For TiCd2SnO6 (R3), the question is which biaxial strain in the (0001) plane gives a mean nearest-neighbour distance of 2.0223 Å within 0.0010 Å. Each run is a PET-OMAD-S calculation in UPET. Calculations are available only at -1, 0, +1 and +2 %.

At -1 %, the starting point, the result is 2.0149 Å. The current result is too low, and stretching a crystal usually moves its atoms apart. The search therefore moves to 0 %. This gives 2.0222 Å. This is within the tolerance of the target, and the search ends after two runs.